The aim is to find the biaxial strain in the (001) plane at which the maximum zone-centre phonon frequency without LO shift of Si3Ge (P-4m2) reaches 494.90 cm⁻¹, within 0.80 cm⁻¹, using PBEsol calculations in VASP 6.6.1. At present, the calculations can be carried out at -4.5, -3, -1.5 and 0 % only.

At -4.5 %, the first result is 503.42 cm⁻¹. Starting from an end setting gave a result that is too high. The search therefore proceeds in the one direction left open, to -1.5 %, where the result is 494.83 cm⁻¹. The search is complete after two runs, since the value meets the tolerance.